Which of 10 crystals that contain cadmium reaches a density of 4.16 g/cm³, within 0.05 g/cm³? To answer this, the density is calculated with PBE in VASP 6.6.1, one candidate after another. Already known for each candidate is the mean atomic mass, which the following table lists.

| candidate | mean atomic mass (u) |
|---|---|
| Mg4CdO5 (Cm) | 29.0 |
| MgCdTeS (R3m) | 74.1 |
| Cd4SeS3 (R3m) | 78.1 |
| Cd5Se2S3 (R3m) | 81.6 |
| MnCdTe2 (P-4m2) | 105.6 |
| Cd2HgS3 (P3m1) | 86.9 |
| CdAs (zinc blende) | 93.7 |
| Sc3CdC (Pm-3m) | 51.9 |
| Ga2CdTe4 (I-4) | 108.9 |
| MgCd2Ag3 (P-3m1) | 95.5 |

Previous results for crystals that contain cadmium suggest a common trend: where the mean atomic mass is higher, the density is mostly higher as well, and the search draws on this.

Starting with MnCdTe2, the calculation gives a density of 5.25 g/cm³. The result is too high, so a candidate with a lower mean atomic mass is needed, and Cd5Se2S3, at 81.6 u, gives 4.91 g/cm³. Since this is too high, a crystal with a lower mean atomic mass is taken next: MgCdTeS, with a mean atomic mass of 74.1 u, which gives 4.18 g/cm³. It follows that this is the crystal being looked for, found after three runs.